### Picking a crystal by its formation energy from among crystals that contain zirconium

Using RPBE in GPAW, I searched 9 crystals that contain zirconium for a formation energy of -0.61 eV/atom, within 0.07 eV/atom, one calculation at a time. Here is the mean atomic mass of each candidate, known in advance:

```
candidate	structure	mean atomic mass (u)
Ba2ZrSnO6	Fm-3m	58
ZrHfN2	P4/mmm	74
Zr3Te2S	R32	93
ZrAlAg2BO6	R3m	40
ZrTa2C3	I4/mmm	82
ZrRu	CsCl type	96
K2ZrAlBO6	R3m	28
ZrSi2GeO8	Cmm2	29
ZrVC2	P4/mmm	42
```

To pick the next candidate, I leaned on a pattern seen in earlier results for crystals that contain zirconium: where the mean atomic mass is higher, the formation energy is mostly higher as well.

The search opens with K2ZrAlBO6, whose formation energy turns out to be -2.41 eV/atom.

Since the value is too low, I chose Zr3Te2S, with a mean atomic mass of 93 u, which is higher. The result is -0.99 eV/atom.

The result is below the target, so I picked ZrRu, whose mean atomic mass is higher at 96 u. It gives -0.65 eV/atom.

That meets the target of -0.61 eV/atom, so this crystal is the one.